Here is the search for an elastic constant C44 of 53 GPa, within 5 GPa, among 14 crystals of space group P4/mmm that contain carbon. Each candidate was calculated in turn with PBEsol in VASP. I have listed the formation energy for every candidate below, as known from earlier calculations.

```
candidate  formation energy (eV/atom)
Zr2PC                           -0.93
NbMoC2                          -0.28
HfVCN                           -1.01
NbCrC2                          -0.16
HfTaC2                          -0.87
Zr2CO                           -1.84
MgGaHC                           0.39
MgInHC                           0.52
Mn6ZnGeC2                       -0.11
NbVC2                           -0.50
TiAlC2                          -0.10
HfTiAsC                         -0.38
TaVC2                           -0.54
HfWC2                           -0.45
```

Among crystals of space group P4/mmm that contain carbon, a higher formation energy has mostly gone with a lower elastic constant C44 in earlier results. That steered which candidate I picked next.

1. The first candidate was Zr2PC, and its elastic constant C44 came out as 87 GPa.
2. The value was above the target. Going to a higher formation energy meant TaVC2, at -0.54 eV/atom, which gave 185 GPa.
3. Against the rule of thumb, TaVC2 took the result further from the target, which shows that the formation energy isn't all that matters. Since the result was too high, I moved to a crystal with a higher formation energy, MgInHC (0.52 eV/atom), and got 43 GPa.
4. The last two results, joined by a straight line, point to a formation energy of about 0.45 eV/atom. Among those left, MgGaHC is closest with 0.39 eV/atom. Its result was 53 GPa.

Since this is within the tolerance, this crystal is the answer, found after four runs.